The band gap of GaInO3 (R3c) should come to 1.591 eV, within 0.030 eV. The question is which biaxial strain in the (0001) plane achieves this, and WC calculations in SIESTA 5.4.2 settle it. The calculations could be run only at -1.5, 0, +1.5 and +3 %.

We start at 0 %. The result is 1.450 eV. That is too low. A single run does not show which way to go, so a second run follows at -1.5 %. It gives 1.611 eV. This result is close enough to the target of 1.591 eV. The search is over after two runs.